The aim is to identify which of 12 crystals of space group Cm has a volume per atom of 21.5 Å³, within 0.2 Å³. The volume per atom is calculated for one candidate at a time, using GFN1-xTB in tblite 0.8.0. For all candidates, the mean atomic mass is available in advance. The values are as follows.

| candidate | mean atomic mass (u) |
|---|---|
| Al3In2As2P3 | 55 |
| Ga3In3AsP5 | 65 |
| In7SbAs2P4 | 86 |
| AlGa2In3P6 | 58 |
| GaIn3AsN3 | 66 |
| Si4Ge3Sn3 | 69 |
| Al2Ga3As3P2 | 55 |
| Si5Ge5Sn2 | 62 |
| Ga4SbAs2P3 | 64 |
| Al5As3P2 | 42 |
| Ga8As7P | 70 |
| Ga4SbAs4P | 73 |

Among crystals of space group Cm, a higher mean atomic mass has mostly been found together with a larger volume per atom in earlier results, and the search is directed accordingly.

Ga4SbAs4P is taken as the first candidate. The calculated volume per atom is 24.5 Å³.

The value lies above the target. The search therefore moves to Si5Ge5Sn2, whose mean atomic mass of 62 u is lower, and obtains 24.3 Å³.

Since the result exceeds the target, the next candidate should have a lower mean atomic mass. Al2Ga3As3P2, at 55 u, is selected and yields 22.6 Å³.

Being above the target, this result points to a crystal with a lower mean atomic mass. Al5As3P2, whose mean atomic mass is 42 u, gives 21.5 Å³.

This is the crystal that was sought, and the search concludes here.